# Search over biaxial strain in the (0001) plane for a prescribed mean nearest-neighbour distance of SiSn (P-6m2)

This search determines the biaxial strain in the (0001) plane that brings the mean nearest-neighbour distance of SiSn (P-6m2) to 2.503 Å, within 0.001 Å. Calculations use r2SCAN and are performed in GPAW 26.7.0. Runs are available only at the following settings: 0, +0.75, +1.5 and +2.25 %.

At 0 %, the calculated value is 2.486 Å. Because stretching a crystal usually moves its atoms apart, and the value obtained so far is too low, the search moves to +1.5 %. This run gives 2.503 Å. The search is terminated: the tolerance is satisfied after two runs.